Target: a minimum optical phonon frequency of 408.91 cm⁻¹ for MoP (WC type), within 2.00 cm⁻¹. The setting varied is biaxial strain in the (10-10) plane, and each run uses PBE in VASP. No settings other than -2, -1, 0, +1 and +2 % are available for calculation.

The first run, at 0 %, gives 392.31 cm⁻¹. Too low, but a single run cannot show which way to go. A second run at −1 % gives 401.68 cm⁻¹. A straight line through the last two runs reaches the target at about −1.8 %. The nearest available setting is −2 %, which gives 409.88 cm⁻¹. This is within the tolerance, so the search ends.